SrCaTi2O6 (I-42m): setting the density by way of the biaxial strain in the (001) plane

For SrCaTi2O6 (I-42m), where does the density hit 4.455 g/cm³, to within 0.008 g/cm³, as we vary the biaxial strain in the (001) plane? We find out with rigid-ion Morse in LAMMPS 22 Jul 2025. Now, runs can be done at -1.6, -0.8, 0, +0.8 and +1.6 %, but not at any other setting.

Our opening run at 0 % yields 4.532 g/cm³. What we have so far is too high. Physics helps here: stretching a crystal usually lowers its density. Following that, the next setting is +0.8 %, and it gives 4.493 g/cm³. Following a straight line through the last two results lands us near +1.58 %. Running at the closest setting, +1.6 %, we get 4.453 g/cm³. At +1.6 % the result is 4.453 g/cm³, close enough to 4.455 g/cm³, and the search ends after three runs.

Here are all of those runs again, listed in the order we did them.

```
strain (%)  density (g/cm³)
0                     4.532
0.8                   4.493
1.6                   4.453
```